At which biaxial strain in the (001) plane does the strain normal to the plane of Ba2TiSnO6 (Fm-3m) equal 2.58 %, within 0.20 %? The question is answered by rigid-ion Morse calculations in LAMMPS. Results may be obtained at -2.4, -1.2, +1.2 and +2.4 %, but not at intermediate or other settings.

The initial run is made at +1.2 % and gives -1.12 %.

At this stage the result was too low. It is known that a crystal that is stretched in a plane usually gets thinner across it. Accordingly, the search moved to -2.4 %, where the calculated value was 2.57 %. This result lies within the tolerance, and the search ended.